Films that contain arsenic selected by ionisation energy

Which of 8 films that contain arsenic has an ionisation energy of 4.99 eV, to within 0.03 eV? The ionisation energy is obtained candidate by candidate from PBE+D4 calculations in CP2K.

The table below lists the mean nearest-neighbour distance of each candidate, taken from earlier calculations.

```
candidate         crystal structure                     film  mean nearest-neighbour distance (Å)
CdAs(010)                         –   8 Å, As at the surface                                2.574
AlGaInAs3(11-20)               P3m1                    4.1 Å                                2.460
Cd2SbAs(010)                      –   8 Å, Sb at the surface                                2.658
Cd2BiAs(010)                      –   8 Å, Bi at the surface                                2.738
B2SbAs(11-20)                   R3m                    3.5 Å                                2.048
In5As2P3(110)                     –  10 Å, As at the surface                                2.555
Cd2AsP(010)                       –    8 Å, P at the surface                                2.467
Al2GaAs3(010)                  Imm2                    6.0 Å                                2.458
```

The choice of candidates rests on a trend seen in earlier results for films that contain arsenic, where a larger mean nearest-neighbour distance mostly comes with a lower ionisation energy.

Calculated first, Cd2BiAs(010) has an ionisation energy of 4.02 eV. Since the result is too low, Al2GaAs3(010) is chosen next for its smaller mean nearest-neighbour distance (2.458 Å). Its calculation yields 4.98 eV. The result matches the target of 4.99 eV within the tolerance, so this is the crystal that was looked for.